We are looking among 9 crystals of three elements for one with a density of 7.0 g/cm³, give or take 0.2 g/cm³. Each candidate is calculated separately with r2SCAN+D3(BJ) in the unnamed code.

The mean atomic mass of each candidate is already known and listed here.

```
candidate     structure  mean atomic mass (u)
MgP2O6             C2/m                  20.2
AlGaO3               Cm                  28.9
Sc3AlN4              Pm                  27.2
Li2SO4           P2_1/c                  15.7
W3MoS8            P-6m2                  75.3
SiSn3O8            C2/m                  42.7
TaPtTe4            P2/m                 147.7
LiZnP      half-Heusler                  34.4
SeCO                R3m                  35.7
```

In earlier results for crystals of three elements, the density was mostly higher where the mean atomic mass was higher. This tells us which candidate to try next.

First up is TaPtTe4, which gives 8.9 g/cm³.

Too high. We move to a lower mean atomic mass and take W3MoS8, with 75.3 u, which gives 7.0 g/cm³.

That is close enough to 7.0 g/cm³. This crystal is the answer, and the search took two runs.